On the choice of pressure for a specified lattice parameter c in ZnPbTe2 (I4/mcm)

We determine the pressure for which the lattice parameter c of ZnPbTe2 (I4/mcm) comes to 6.9910 Å, within 0.0100 Å, by a sequence of calculations with PBE in VASP. At settings other than 0, 2, 4 and 8 GPa, no runs could be done.

A first run is made at 0 GPa. It gives 7.1535 Å.

It is known that pressure usually shortens the lattice parameters. With the current value too high, the search therefore moves to 2 GPa, where the result is 7.0682 Å.

A straight line through the last two runs reaches the target at about 3.8 GPa. The nearest available setting is 4 GPa, which gives 6.9940 Å.

Since this value satisfies the tolerance, the search terminates after three runs.